**Searching crystals of four elements for a chosen Young's modulus**

Which of 10 crystals of four elements has a Young's modulus of 231.71 GPa, within 8.00 GPa? We calculate the Young's modulus for one candidate at a time, with r2SCAN in the unnamed plane-wave code. Earlier calculations give the mean nearest-neighbour distance of each candidate. The table below lists them.

| candidate | mean nearest-neighbour distance (Å) |
|---|---|
| Ga2InSbAs2 (P3m1) | 2.54 |
| Na4MgTe2Cl2 (I4/mmm) | 2.77 |
| MgZnHgTe3 (P3m1) | 2.73 |
| InCuTeS (P1) | 2.43 |
| Y2Au2SO3 (Pm) | 2.12 |
| NiCuAgSn (F-43m) | 2.69 |
| AlGaHgSe2 (C2/m) | 2.70 |
| Ca2MgTeO6 (Fm-3m) | 2.08 |
| Sc2AlGaO6 (R3) | 1.93 |
| Sc2AlInN4 (Pmmm) | 2.16 |

Among crystals of four elements, a larger mean nearest-neighbour distance mostly goes with a lower Young's modulus. Earlier results show this. It guides our choice. Our first choice is Y2Au2SO3. The calculated Young's modulus is 51.48 GPa. The result is too low. A crystal with a smaller mean nearest-neighbour distance should help. We choose Sc2AlGaO6, at 1.93 Å, and get 243.79 GPa. The result is too high. A crystal with a larger mean nearest-neighbour distance should help. We choose Ca2MgTeO6, at 2.08 Å, and get 228.07 GPa. The result is close enough to 231.71 GPa, and the search stops here.